Finding the share of Si replaced by B that gives Si3Ge (Cm) the right lattice parameter b

At what share of Si replaced by B does Si3Ge (Cm) arrive at a lattice parameter b of 3.78 Å, give or take 0.01 Å? The search below answers this with PET-OMat-S calculations in UPET 0.3.1. Runs are available at 0, 2.78, 5.56 and 11.11 % and at no other settings.

The first run, at 2.78 %, gives 3.89 Å. This result is above the target, and one run alone cannot show which way the setting should move, so the next run is made at 0 %, giving 3.91 Å.

The step took the value further from the target. Trying the other side, at 11.11 %, gives 3.78 Å. That is within the tolerance, so the search ends there, after three runs.

The following table brings all of the runs together, keeping the order in which they were done.

```
share replaced (%)	b (Å)
2.78	3.89
0	3.91
11.11	3.78
```